**Setting biaxial strain in the (0001) plane so that ZnPbI4 (P3m1) has the wanted band gap**

Which biaxial strain in the (0001) plane gives ZnPbI4 (P3m1) a band gap of 1.926 eV, within 0.005 eV? Each run is an HSE06@PBE calculation in GPAW. Structures were relaxed beforehand with PBE+D3(BJ). Calculations can be done at -2.4, -1.2, 0, +1.2 and +2.4 % only.

First run at 0 %: 1.976 eV. The value is above the target, and the direction is not yet known. Second run at -2.4 % gives 1.915 eV.

Runs at -2.4 % and 0 % enclose the target. The run at -1.2 % in between gives 1.940 eV. The target of 1.926 eV falls between the results of two adjacent settings, -2.4 % and -1.2 %. Both miss the tolerance, so the search stops without a match. The best available is -2.4 % at 1.915 eV. A linear estimate places the target at about -1.9 %.